The aim is to find the strain along [0001] under uniaxial stress at which the volume per atom of BaSrCaMgSi2O8 (P3m1) reaches 13.43 Å³, within 0.02 Å³. This is determined by a series of PBE calculations in VASP 6.6.1. Calculations are available only at the following settings: -3, -1.5, 0, +1.5 and +3 %.

At 0 %, the initial calculation yields 13.20 Å³.

So far the value is too low. It is known that stretching a crystal usually gives it more volume. The search therefore moves to +1.5 %, and the result is 13.31 Å³.

A straight line through the last two results reaches the target at about +3.1 %. The nearest available setting, +3 %, gives 13.44 Å³.

This value satisfies the tolerance, and the search therefore ends.